The question here is at which strain along [11-20] under uniaxial stress the transverse strain of Ga6InSb7 (R3m) reaches -0.418 %, within 0.050 %. I answered it with PET-OMAD-S calculations in UPET 0.3.1. Only a fixed set of settings could be run, namely -2, -1, +1 and +2 %.

A first run at -1 % resulted in 0.261 %. The last result was too high, and because a crystal that is stretched in one direction usually shrinks across it, the following run used +1 %. It returned -0.268 %. A linear estimate from the last two results puts the target near +1.6 %. I used the closest available setting, +2 %, which gave -0.537 %. The search ended without a match. The target of -0.418 % falls between the results for the neighbouring settings +1 % and +2 %, but both lie outside the tolerance. I report +2 % as the closest, at -0.537 %, and linear interpolation places the target near +1.6 %.